This search finds the biaxial strain in the (100) plane for which the in-plane stress of Na2PtH4 (I4/mmm) equals 1.422 GPa within 0.200 GPa. Calculations: PET-OMAD-S, UPET. The search is limited to -3, -1.5, +1.5 and +3 %. Runs at other settings are not possible.

A first calculation at -1.5 % returns -0.816 GPa. So far the result is too low. We know that more stretching needs more tensile stress. This points to +1.5 %, which gives 0.759 GPa. A straight line through the last two runs reaches the target near +2.8 %. The closest available setting is +3 %, which gives 1.402 GPa. So +3 % is the answer, with 1.402 GPa. That took three runs.

Here are all the runs, in the order they were carried out.

| strain (%) | in-plane stress (GPa) |
|---|---|
| -1.5 | -0.816 |
| 1.5 | 0.759 |
| 3 | 1.402 |